# Finding a crystal with a chosen minimum direct gap among crystals that contain cadmium

The question is which of 13 crystals that contain cadmium has a minimum direct gap of 3.096 eV, within 0.100 eV. The minimum direct gap is calculated with HSE03 in VASP, one candidate at a time. The crystal structures were relaxed beforehand with r2SCAN, not with the method used for these values.

The mean atomic mass of each candidate, known in advance, is listed here.

| candidate | mean atomic mass (u) |
|---|---|
| Be4CdSe2S3 (R3m) | 40.26 |
| CsCdF3 (cubic perovskite) | 60.46 |
| ZnCdO2 (P3m1) | 52.45 |
| CdS (zinc blende) | 72.23 |
| Mg4CdSe2S3 (R3m) | 46.38 |
| CdCo2O4 (Pmmn) | 42.04 |
| Zn3CdHgSe5 (Imm2) | 90.40 |
| CdZnS2 (Pmn2_1) | 60.48 |
| BaCd2Sb2 (P-3m1) | 121.13 |
| HgCdTe2 (R3m) | 142.05 |
| CdPbTe2 (R3m) | 143.70 |
| Cd5TeSeS3 (Imm2) | 86.48 |
| CdTe (zinc blende) | 120.00 |

Among crystals that contain cadmium, a higher mean atomic mass has mostly gone together with a smaller minimum direct gap in earlier results, and we can use that to pick candidates. Starting with Cd5TeSeS3, the result is 1.194 eV. We are below the target, so I chose CdCo2O4, which has a lower mean atomic mass (42.04 u). The calculation gives 3.123 eV. So this crystal is the one, found after two runs.